This entry looks for the biaxial strain in the (001) plane at which W3Mo2 (Fmmm) has a density of 15.683 g/cm³, within 0.040 g/cm³. The runs use PBEsol in VASP 6.6.1. The settings that can be computed are -2, -1, 0, +1 and +2 %.

The first calculation is done at 0 %. It gives 15.843 g/cm³.

A value that is too high calls for a change of setting. It is known that stretching a crystal usually lowers its density. This points to +1 %. With +1 %, the value is 15.662 g/cm³. The search ends here, after two runs. The result is within the tolerance.